InSb (zinc blende): solving for the share of In replaced by Ga that yields a given maximum zone-centre vibration frequency

This search looks for the share of In replaced by Ga that brings the maximum zone-centre vibration frequency of InSb (zinc blende) to 179 cm⁻¹ within 2 cm⁻¹, using MACE 0.3.16 with MACE-MPA-0+D3(BJ). Calculations are possible at 0, 25, 50, 75 and 100 %, and at no other settings.

The first run, at 100 %, gives 210 cm⁻¹.
With the first run at the end of the range already too high, every remaining candidate lies on one side. The workflow picks 75 % and obtains 206 cm⁻¹.
Still short of the target after a step in the right direction. At 50 %, further along, the value is 202 cm⁻¹.
We are getting closer but are not there yet, so we continue to 25 % and obtain 198 cm⁻¹.
The last step went the right way but not far enough, so we go further, to 0 %. It gives 180 cm⁻¹.
That meets the target: at 0 %, the value is 180 cm⁻¹. The search took five runs.